At which pressure does the volume per atom of Sr2TiPbO6 (P4/mmm) come to 13.855 Å³, within 0.030 Å³? Calculations with PBE in VASP 6.6.1 answer this. The accessible settings are limited to 0, 1.5, 3 and 6 GPa.

The first run, at 0 GPa, gives 13.989 Å³. The current value is too high. Since pressure lowers the volume per atom, the next run uses 3 GPa. It gives 13.693 Å³. From a straight line through the two latest results, the target falls at roughly 1.4 GPa. The closest available setting is 1.5 GPa. It yields 13.837 Å³. This satisfies the tolerance, so no further runs are needed. Total: three runs.